The lattice parameter a is calculated with PBE in the unnamed code for one candidate at a time, until one of 15 crystals of space group P3m1 that contain selenium gives 4.3280 Å within 0.0300 Å.

The mean atomic mass, already known for each candidate, is listed below.

<table>
<tr><th>candidate</th><th>mean atomic mass (u)</th></tr>
<tr><td>Zn5CdSe6</td><td>76</td></tr>
<tr><td>Zn3Cd3Se5S</td><td>80</td></tr>
<tr><td>Hg6TeSe4S</td><td>140</td></tr>
<tr><td>Mg2ZnCd3Se5S</td><td>73</td></tr>
<tr><td>SiPb3Se</td><td>146</td></tr>
<tr><td>Cd3Hg3Se5S</td><td>114</td></tr>
<tr><td>Cu3SeS2</td><td>56</td></tr>
<tr><td>ZnSn2Te2Se</td><td>106</td></tr>
<tr><td>Zn2SeS</td><td>60</td></tr>
<tr><td>Mg2Hg2TeSe3</td><td>102</td></tr>
<tr><td>MgZn2SeS2</td><td>50</td></tr>
<tr><td>ZnCd3Sn2Se5S</td><td>89</td></tr>
<tr><td>Zn4Be4SeS7</td><td>38</td></tr>
<tr><td>Cd2Hg2SeS3</td><td>100</td></tr>
<tr><td>Zn4Hg4SeS7</td><td>85</td></tr>
</table>

Earlier results for crystals of space group P3m1 that contain selenium show that those with a higher mean atomic mass mostly have a larger lattice parameter a. This is used to guide the choice of candidates.

1. The search starts with ZnCd3Sn2Se5S, for which 4.2643 Å is obtained.
2. Too low. A higher mean atomic mass is chosen next, that of Cd2Hg2SeS3 (100 u), which yields 4.2643 Å.
3. This is too low, so a crystal with a higher mean atomic mass is taken next: ZnSn2Te2Se, with 106 u. It gives 4.3255 Å.

This matches 4.3280 Å within the tolerance, so the search is concluded with this crystal.